Formation energy target across crystals that contain aluminium

Which of 10 crystals that contain aluminium has a formation energy of −0.22 eV/atom, within 0.02 eV/atom? Candidates are calculated one by one with PBE in VASP 6.6.1. For each candidate, volume per atom is already known from earlier calculations:

| candidate | structure | volume per atom (Å³) |
|---|---|---|
| NaAlSi2N4 | I-4 | 10.61 |
| Al2InBSb4 | P3m1 | 28.71 |
| Al4Ga4Sb5As3 | P3m1 | 27.64 |
| Li3Al | I4/mmm | 16.86 |
| AlGa3In4N8 | Pm | 13.63 |
| CaMn2Al9 | P6/mmm | 17.02 |
| ScZnAlPd | F-43m | 16.37 |
| Ti2NbAl3Co2 | Pmm2 | 14.64 |
| Al3Ga3SbN5 | P3m1 | 13.78 |
| Al2Ni2CuPt | P4mm | 12.71 |

The choice follows a trend seen before in crystals that contain aluminium. A larger volume per atom there mostly means a higher formation energy.

The first crystal calculated is Ti2NbAl3Co2, with a formation energy of −0.36 eV/atom.

This lies below the target. A crystal with a larger volume per atom is tried next: CaMn2Al9, at 17.02 Å³. The result is −0.21 eV/atom.

This crystal is the one the search was looking for.